We seek the pressure for which the change in volume per atom of SiTeO4 (Cmmm) equals −2.4 % within 0.3 %. The calculations are done with PET-OMAD-S+D3(BJ) using UPET. Runs were possible only at the settings 5, 10, 15 and 20 GPa.

The starting point is 15 GPa. It gives −6.5 %.

This is too low. One run does not show which direction to go, so a second run is made at 10 GPa. It gives −4.5 %.

The last two runs suggest, on a straight line, a setting of about 4.8 GPa. The closest available choice is 5 GPa, which gives −2.3 %.

The result is within the tolerance. No further runs are needed.